Finding a target band gap among crystals that contain selenium

Using GPAW 26.7.0 with LDA, candidates from 11 crystals that contain selenium are calculated one by one until one has a band gap of 1.485 eV within 0.040 eV. Before the calculations, each structure was relaxed with PBEsol.

Listed below: the known mean atomic mass of all candidates.

| candidate | structure | mean atomic mass (u) |
|---|---|---|
| Al3GaTe2Se2 | C2 | 70.48 |
| ZnPbTeSe | R3m | 119.79 |
| Cd2SeS | P4/mmm | 83.96 |
| NbAu3Se4 | P-43m | 124.96 |
| Na2CdSe2 | Ibam | 63.27 |
| MgSc4ZnSe8 | F-43m | 64.38 |
| CsKPt4Se6 | R3m | 118.85 |
| Hg4Te2SeS | Cm | 146.07 |
| Sn4TeSeS2 | Pm | 93.19 |
| Ga2SeS | Pmn2_1 | 62.62 |
| Hg5PbSe4S2 | Cm | 132.51 |

Earlier results for crystals that contain selenium show that those with a higher mean atomic mass mostly have a smaller band gap. This guides the choice.

The first candidate is ZnPbTeSe, and its band gap comes out as 0.000 eV.

With the value too low, Ga2SeS is tried next for its lower mean atomic mass of 62.62 u. Result: 1.480 eV.

This is the crystal that was looked for. It meets 1.485 eV, and the search needed two runs.